The biaxial strain in the (0001) plane at which NbN (NiAs type) reaches the target volume per atom

For NbN (NiAs type), the volume per atom is to be brought to 10.879 Å³, within 0.040 Å³, by varying the biaxial strain in the (0001) plane. Calculations with PET-MAD-S 1.6 in UPET 0.3.1 supply the values. Results can be obtained at -2, -1, 0, +1 and +2 %, but not at intermediate settings.

A first calculation at 0 % yields 10.717 Å³.

The value so far is too low. Since stretching a crystal usually gives it more volume, the next setting is +1 %. It gives 10.902 Å³. The target was 10.879 Å³. This result is within the tolerance, so no further run is needed.